### Finding the biaxial strain in the (11-20) plane that gives Y3Sc2GaN6 (P3m1) its wanted in-plane stress

At which biaxial strain in the (11-20) plane does the in-plane stress of Y3Sc2GaN6 (P3m1) reach 5.430 GPa, within 0.600 GPa? Calculations with PBEsol in VASP answer this. Only the settings -1.6, -0.8, +0.8 and +1.6 % are available for a run, and the search stays within them.

The first run, at -0.8 %, gives -3.008 GPa. So far the value is too low. We know that more stretching needs more tensile stress. This points to +1.6 % as the next setting, and it yields 5.187 GPa. This lies within the tolerance, so the search stops after two runs.